Pressure and the lattice parameter c of GaInAs2 (P-4m2)

At which pressure does the lattice parameter c of GaInAs2 (P-4m2) reach 5.8365 Å, within 0.0090 Å? Calculations with PBEsol in VASP answer this question. Only the following settings are available for the runs: 0, 1.5, 3, 4.5 and 6 GPa.

The search begins at 0 GPa, which gives 5.9032 Å. Because pressure usually shortens the lattice parameters, a value that is too high calls for a move toward 3 GPa. The run there gives 5.8166 Å. With the target bracketed by 0 GPa and 3 GPa, the run at 1.5 GPa follows, giving 5.8604 Å. Here no available setting meets the tolerance. The target of 5.8365 Å falls between the results for the adjacent settings 1.5 GPa and 3 GPa. The closest result is 5.8166 Å, from 3 GPa. On a straight line between the two, the target would lie at about 2.3 GPa.

Listed in the following table are all runs, in the order they were made.

| pressure (GPa) | c (Å) |
|---|---|
| 0 | 5.9032 |
| 3 | 5.8166 |
| 1.5 | 5.8604 |